Matching a chosen band gap within crystals that contain tin

The search covers 10 crystals that contain tin, looking for a band gap of 0.8 eV give or take 0.1 eV. Each candidate is calculated in turn, with HSE06@PBE in GPAW 26.7.0. The structures used here were relaxed in advance at the r2SCAN+rVV10 level. Known in advance for every candidate is its mean atomic mass, given here.

| candidate | structure | mean atomic mass (u) |
|---|---|---|
| Ba2GeSnF8 | P4mm | 51 |
| ZnCdSn2O4 | P4mm | 60 |
| Ge3SnTeSe3 | Pm | 88 |
| PtSnSe2S2 | Pm | 89 |
| CdSnO2 | Pmn2_1 | 66 |
| SnCl2 | CdI2 type | 63 |
| SnPbSe2 | Amm2 | 121 |
| SnCl2 | Pnma | 63 |
| SnSe | Cmcm | 99 |
| GeSnO2 | P4/nmm | 56 |

Earlier results suggest a rule for crystals that contain tin. Those with a higher mean atomic mass mostly show a smaller band gap, and the next candidate is picked accordingly.

Ba2GeSnF8 is calculated first and gives 4.5 eV.

That is too high, so next comes a crystal with a higher mean atomic mass: SnPbSe2, at 121 u. It gives 0.8 eV.

This crystal is the one sought. The search is complete after two runs.